**Adjusting the share of Ca replaced by Zn to set the lattice parameter a of CaF2 (fluorite)**

Using r2SCAN in VASP, we seek the share of Ca replaced by Zn for which the lattice parameter a of CaF2 (fluorite) comes to 5.34 Å, allowing a tolerance of 0.02 Å. Only the settings 0, 25, 50, 75 and 100 % were available for the calculations, and any answer must be drawn from them.

The first run, at 0 %, gives 5.45 Å. With the first run at a limit of the range and its value too high, the search could move in one direction only. It turned next to 25 %, and the result was 5.34 Å. This meets the target of 5.34 Å within the tolerance, and the search stops.